### Finding the biaxial strain in the (010) plane that gives VWSi2 (Pmm2) a target density

The task is to find the biaxial strain in the (010) plane that gives VWSi2 (Pmm2) a density of 8.66 g/cm³, to within 0.01 g/cm³. The runs use r2SCAN+rVV10 in VASP. Calculations are available only at the following settings: 0, +1.2, +2.4 and +3.6 %.

The first run, at +3.6 %, gives 8.46 g/cm³. So far the result is too low. It is known that stretching a crystal usually lowers its density. The search therefore continues with +1.2 % and obtains 8.67 g/cm³. That falls within the tolerance, which ends the search. It took two runs in total.